### Matching a wanted maximum zone-centre phonon frequency without LO shift with one of the crystals of three elements

Which of 10 crystals of three elements has a maximum zone-centre phonon frequency without LO shift of 734.7 cm⁻¹, within 20.0 cm⁻¹? We calculate the maximum zone-centre phonon frequency without LO shift for one candidate at a time, with RPBE in SIESTA.

Here is the mean nearest-neighbour distance of each candidate, as found in earlier calculations.

| candidate | structure | mean nearest-neighbour distance (Å) |
|---|---|---|
| PdPtBr8 | Imm2 | 2.51 |
| Al3Sb2As | Imm2 | 2.59 |
| ScInO3 | R32 | 2.14 |
| CdGeN2 | P3m1 | 1.98 |
| TiWC | P3m1 | 2.13 |
| ScAlO3 | C2/m | 1.85 |
| Lu2ScZn9 | P-3m1 | 2.92 |
| BaNbO3 | cubic perovskite | 2.25 |
| Li2AgSn | F-43m | 2.90 |
| ScGaO3 | R3m | 2.07 |

In earlier results for crystals of three elements, the maximum zone-centre phonon frequency without LO shift mostly falls as the mean nearest-neighbour distance rises, so a larger mean nearest-neighbour distance points to a lower maximum zone-centre phonon frequency without LO shift. This guides our choice. We start with BaNbO3. Its maximum zone-centre phonon frequency without LO shift comes out as 477.5 cm⁻¹. Since the value is too low, the next candidate has a smaller mean nearest-neighbour distance: ScAlO3 with 1.85 Å, giving 747.8 cm⁻¹. That is close enough to the target of 734.7 cm⁻¹, so this crystal is the answer.